This brief seeks the biaxial strain in the (001) plane that brings the density of Sc3AlIn2N6 (C2/m) to 5.93 g/cm³ within 0.01 g/cm³, using PBEsol in VASP 6.6.1. Calculations are restricted to -2.4, -1.6, -0.8 and 0 %, with no values in between.

The search starts at 0 %, which gives 5.87 g/cm³. The value so far is too low. Since stretching a crystal usually lowers its density, the next setting is -1.6 %, which gives 5.99 g/cm³.

A straight line through the last two runs reaches the target at about -0.80 %. The nearest available setting is -0.8 %, which gives 5.93 g/cm³. This is within the tolerance, so the search ends.